The question is which shear strain between [010] and [100] brings the mean nearest-neighbour distance of NbRh (Pmma) to 2.750 Å, within 0.003 Å. Calculations with PET-MAD-S 1.6 in UPET 0.3.1 answer it. The set of possible settings is limited to 0, +1.5, +3 and +4.5 %.

The search starts at +4.5 %. The result is 2.697 Å. The first setting lay at the edge of the range. The resulting value was too low. The search could only continue in one direction. It continued with +1.5 %. The value there is 2.732 Å. A straight line through the last two results points to roughly 0.0 %. The next run uses 0 %, the nearest setting. It yields 2.749 Å. This meets the target of 2.750 Å within the tolerance. The search stops after three runs.